Which of 11 crystals that contain magnesium has a minimum direct gap of 1.19 eV, to within 0.10 eV? To answer this, candidates are calculated one after another with LDA, using CP2K.

For each candidate, the volume per atom has been determined in earlier calculations. These values are as follows.

| candidate | structure | volume per atom (Å³) |
|---|---|---|
| MgZn3Te2Se2 | P3m1 | 25.7 |
| Mg4Se3S | Pm-3m | 19.5 |
| MgAs2O6 | C2/m | 11.9 |
| Mg6CdTe5Se2 | R3m | 31.0 |
| MgHgTe2 | R3m | 33.5 |
| Mg5HgS6 | P3m1 | 22.8 |
| MgTiO3 | Cm | 9.5 |
| Mg3CdF8 | Cmmm | 11.7 |
| MgAg2GeSe4 | I-4 | 24.7 |
| MgPbTeSe | R3m | 26.4 |
| MgZnO2 | Pna2_1 | 11.6 |

For crystals that contain magnesium, a larger volume per atom has mostly been accompanied by a smaller minimum direct gap in earlier results. This relation is used to direct the search.

The first candidate is MgAg2GeSe4, whose minimum direct gap comes out as 0.34 eV.

The result lies below the target. Accordingly, Mg4Se3S was selected, whose volume per atom of 19.5 Å³ is smaller. Its calculation yielded 1.65 eV.

From a linear estimate through the last two points, a volume per atom of about 21.3 Å³ is expected to meet the target. Mg5HgS6, with 22.8 Å³, lies closest, and it gave 1.23 eV.

This identifies the crystal sought, and no further candidates need to be examined.